Share of Si replaced by Ge needed for a target Debye temperature of Si (diamond)

This search varies the share of Si replaced by Ge for Si (diamond). The target Debye temperature is 223.0 K, within 20.0 K. Each run is a calculation with SevenNet-0 in SevenNet. The available settings are 0, 25, 50, 87.5 and 100 %. No other setting can be run.

Start at 50 %. The run gives 342.1 K.

Too high. With one run, the way to go is unclear. The second run, at 0 %, gives 573.9 K.

A linear estimate from the last two runs gives about 76 %. The run is made at 87.5 %, the nearest setting. Result: 226.7 K.

The run at 87.5 % gives 226.7 K. This meets the target of 223.0 K. Total: three runs.

Each run described above appears in the table, in the order in which it was made.

```
share replaced (%),elastic Debye temperature (K)
50,342.1
0,573.9
87.5,226.7
```